For 10 crystals of space group R-3, a band gap of 5.91 eV is sought, within 0.20 eV. One candidate at a time is calculated, using LDA in VASP 6.6.1. Relaxation of the structures was done beforehand, with PBEsol. The candidates are listed below, with their known mean atomic mass.

| candidate | mean atomic mass (u) |
|---|---|
| MgZrF6 | 28.7 |
| CaY2CrO6 | 36.6 |
| CsNbF6 | 42.5 |
| Li2TaNbO6 | 38.4 |
| WTeO6 | 50.9 |
| CdSnF6 | 43.1 |
| CaSnF6 | 34.1 |
| TaNbAg2O6 | 58.6 |
| IrRu3Se8 | 93.9 |
| CdSnO3 | 55.8 |

The choice is guided by earlier results for crystals of space group R-3. In these, a higher mean atomic mass mostly went with a smaller band gap.

1. For Li2TaNbO6, taken first, a band gap of 2.81 eV is found.
2. The result is too low. A lower mean atomic mass is therefore sought. MgZrF6 is chosen (28.7 u), and it gives 6.88 eV.
3. From a straight line through the last two results, about 31.0 u is expected for the mean atomic mass. CaSnF6 is nearest among those left, with 34.1 u. It gives 5.54 eV.

Among the untried candidates, none has a mean atomic mass between 28.7 u and 34.1 u. This interval is where the wanted crystal is expected, given the results so far and the search rule. The search is therefore ended without a hit. The closest value was 5.54 eV, for CaSnF6.